To find the biaxial strain in the (001) plane that brings the effective hole mass of SiGeSn2O8 (P2/m) to 1.633 mₑ within 0.030 mₑ, runs with r2SCAN+D3(BJ) in VASP are made at several settings. Structural relaxation preceded these calculations and was done with PBE. Runs could be performed at 0, +0.75, +1.5 and +2.25 % and at no other settings.

At 0 %, the first run yields 1.464 mₑ. With the first run placed at the extreme end of the range and its result too low, the search could only move in one direction. +1.5 % was therefore tried next, giving 1.581 mₑ.

On a straight line through the two latest results, the target falls at about +2.17 %, and the run at +2.25 %, the nearest available setting, gives 1.717 mₑ. No setting met the target. The neighbouring settings +1.5 % and +2.25 % bracket the target of 1.633 mₑ, but neither result falls within the tolerance. The closer of the two is +1.5 %, with 1.581 mₑ, and a straight line between the two results reaches the target at about +1.79 %.